At which pressure does the density of Ti5Se4 (I4/m) reach 5.78 g/cm³, within 0.02 g/cm³? Calculations with r2SCAN in the unnamed plane-wave code answer this. The data set covers 0, 2.5, 5 and 7.5 GPa and no other settings.

Run 1 is at 0 GPa. The result is 5.63 g/cm³.

Because pressure raises the density, a value that is too low calls for a move to 2.5 GPa. The run with 2.5 GPa gives 5.78 g/cm³.

The target is met within the tolerance. The search ends after two runs.